### Finding the strain along [0001] under uniaxial stress that gives Ru4Ge3C (R3) a chosen minimum optical phonon frequency

For Ru4Ge3C (R3), which strain along [0001] under uniaxial stress gives a minimum optical phonon frequency of 105 cm⁻¹, to within 1 cm⁻¹? Calculations with PET-OMat-S, run in UPET 0.3.1, will tell us. Calculations can only be run at the following settings: 0, +0.5, +1 and +1.5 %.

A first run at 0 % yields 98 cm⁻¹.

At the extreme setting the value is too low. With no setting further out to try, the search has to continue on the opposite side, and +0.5 % is the next candidate. Its result is 105 cm⁻¹. This result is close enough to the target, so no further runs are needed.